Finding the pressure that gives Rb6BiAs (P4/mmm) the wanted change in volume per atom

At what pressure does the change in volume per atom of Rb6BiAs (P4/mmm) come to −21.88 %, within 0.70 %? This is settled by calculations with CP2K 2026.2 using PBE+D3. In practice this question can only be addressed at 1.5, 3, 4.5 and 6 GPa, since these are the only settings at which runs are possible.

The opening run is made at 1.5 GPa and returns −10.69 %. A value that is too high at the very end of the range leaves only the settings on one side to be tried, and the search accordingly moved to 3 GPa, where the result was −17.29 %. The last two results, joined by a straight line, point to a setting of about 4.0 GPa. The nearest one, 4.5 GPa, gives −22.02 %. The run at 4.5 GPa, giving −22.02 %, satisfies the target, and the search ends after three runs.

The runs described above are collected in the following table in the order in which they were carried out.

\begin{tabular}{lr}
\hline
pressure (GPa) & change in volume (\%) \\
\hline
1.5 & -10.69 \\
3 & -17.29 \\
4.5 & -22.02 \\
\hline
\end{tabular}